Our task is to find, among 12 films with (0001) faces, a crystal whose band gap is 2.274 eV, within 0.100 eV. Each candidate is calculated in turn with PBE, using the unnamed plane-wave code. We start from values of mean nearest-neighbour distance that were already calculated for every candidate:

| candidate | crystal structure | film | mean nearest-neighbour distance (Å) |
|---|---|---|---|
| Co3Mo(0001) | P6_3/mmc | 8.2 Å | 2.46 |
| Y2O3(0001) | R-3c | 7.6 Å | 2.16 |
| MgTiO3(0001) | R-3 | 9.4 Å | 1.86 |
| InMo3Te3(0001) | P6_3/m | 9.2 Å | 2.78 |
| Mg2TiSiO6(0001) | – | 9 Å, Si at the surface | 1.80 |
| In2O3(0001) | R-3c | 12.3 Å | 2.11 |
| Rh2O3(0001) | R-3c | 7.0 Å | 1.98 |
| Al(0001) | P6_3/mmc | 11.8 Å | 2.84 |
| SnO2(0001) | P3_221 | 8.5 Å | 1.97 |
| Ti(0001) | P6/mmm | 9.3 Å | 2.65 |
| Te(0001) | P3_221 | 13.9 Å | 2.81 |
| TiGe(0001) | P6_3/mmc | 15.2 Å | 2.53 |

A useful guide comes from earlier results for films with (0001) faces. Those with a larger mean nearest-neighbour distance mostly have a smaller band gap, so we pick candidates with this in mind.

The search opens with TiGe(0001). Its band gap is 0.000 eV.

Too low, then, and so the next candidate should have a smaller mean nearest-neighbour distance. We take Mg2TiSiO6(0001) (1.80 Å) and find 3.442 eV.

By a straight-line estimate, we want a mean nearest-neighbour distance of about 2.05 Å. The remaining candidate closest to this is In2O3(0001), at 2.11 Å, and it gives 1.213 eV.

Joining the last two results by a straight line, we expect the target at a mean nearest-neighbour distance near 1.96 Å. The closest remaining candidate is SnO2(0001) (1.97 Å), which gives 1.786 eV.

The last two results, joined by a straight line, reach the target at a mean nearest-neighbour distance of roughly 1.85 Å. MgTiO3(0001), with 1.86 Å, is the nearest candidate left, and its result is 2.259 eV.

The search is finished, since this crystal comes close enough to 2.274 eV. It took five runs.